We have 10 crystals that contain indium and want one with an effective electron mass of 0.202 mₑ, give or take 0.010 mₑ. The effective electron mass is obtained from r2SCAN+D4 calculations in the unnamed plane-wave code, for one candidate after another. Earlier calculations give the following values of minimum direct gap for the candidates.

| candidate | structure | minimum direct gap (eV) |
|---|---|---|
| Ga3InSe4 | P2_1/m | 1.23 |
| MgGaInO4 | Imma | 2.98 |
| GaIn2As2P | Cm | 0.64 |
| In2Se2S | Imm2 | 1.24 |
| ZnIn2O4 | spinel | 1.97 |
| Al3In2As3P2 | R3m | 1.42 |
| In2SeS | P-3m1 | 1.06 |
| GaInSe2 | P6_3mc | 0.96 |
| AlGa4InAs6 | R3 | 0.87 |
| LiMg2InS4 | I-42m | 3.32 |

In earlier results for crystals that contain indium, candidates with a larger minimum direct gap have mostly had a larger effective electron mass, which points the search in a useful direction.

For the first candidate, GaInSe2, the calculation gives 0.131 mₑ.

Too low. The next candidate, In2Se2S, has a larger minimum direct gap (1.24 eV) and gives 0.164 mₑ.

A linear estimate based on the last two results suggests a minimum direct gap of about 1.56 eV. We therefore calculate Al3In2As3P2, whose minimum direct gap of 1.42 eV is the nearest remaining, and find 0.356 mₑ.

There is no match, then. According to both the search rule and the results in hand, the crystal we want ought to have a minimum direct gap somewhere between 1.24 eV and 1.42 eV. None of the untried candidates lies between those values. Of everything computed, In2Se2S came closest, at 0.164 mₑ.